We look for the biaxial strain in the (110) plane at which the strain normal to the plane of Ga2Pt (antifluorite) reaches -1.498 %, within 0.300 %, using LDA in VASP 6.6.1. We can run at -2, -1, +1 and +2 % only.

The first run, at -1 %, gives 1.318 %. It is known that a crystal that is stretched in a plane usually gets thinner across it. As the current value is too high, the search moves to +1 % and obtains -1.574 %. The target of -1.498 % is thus met within the tolerance after two runs.